**Determination of the strain along [110] under uniaxial stress at which Al2AsP (P-4m2) attains a prescribed volume per atom**

The aim is to find the strain along [110] under uniaxial stress that brings the volume per atom of Al2AsP (P-4m2) to 22.043 Å³, within 0.006 Å³. This is done by a sequence of calculations with PBE in Quantum ESPRESSO 7.5. The settings open to calculation are restricted to -1.5, -1, -0.5 and 0 %.

A value of 22.082 Å³ results from the first run, at −1 %.

The value obtained so far is too high. Since stretching a crystal usually gives it more volume, the next run is made at −1.5 %, which gives 22.044 Å³.

With this result the target of 22.043 Å³ is reached within the tolerance, and the search is ended.